Screening crystals that contain aluminium for a specified electronic permittivity

Which of 14 crystals that contain aluminium has an electronic permittivity of 3.741, within 0.200? The electronic permittivity is calculated for one candidate at a time with r2SCAN in the unnamed code. Previously calculated minimum direct gap for each candidate:

```
candidate            minimum direct gap (eV)
AlAgTe2 (I-42d)                        1.692
Sc3Al5N8 (Pm)                          3.984
AlPSe2S2 (C2)                          2.131
Al3As2P (P3m1)                         2.751
AlAgS2 (P3m1)                          2.396
AlGa4InN6 (Cm)                         2.113
Al5GaAs6 (Pmm2)                        1.782
AlIn3O6 (R3)                           2.542
Na2Al2SeS3 (C2)                        4.059
AlGa2AsN2 (C222_1)                     1.336
Al3AgAs2Se2 (P-4m2)                    1.655
AlAg2BS4 (I-4)                         2.740
YAl2InO6 (Cm)                          3.452
AlBiO3 (R3c)                           3.529
```

For crystals that contain aluminium, previous results link a larger minimum direct gap to a lower electronic permittivity in most cases, which informs the next choice.

The search starts with AlAgTe2, which gives 7.581. This is too high, so the next candidate has a larger minimum direct gap: Sc3Al5N8, with 3.984 eV. It gives 5.082. To bring the value down, Na2Al2SeS3 is taken next, with a larger minimum direct gap of 4.059 eV. It gives 3.901. This crystal meets the criterion, so no further candidates are checked.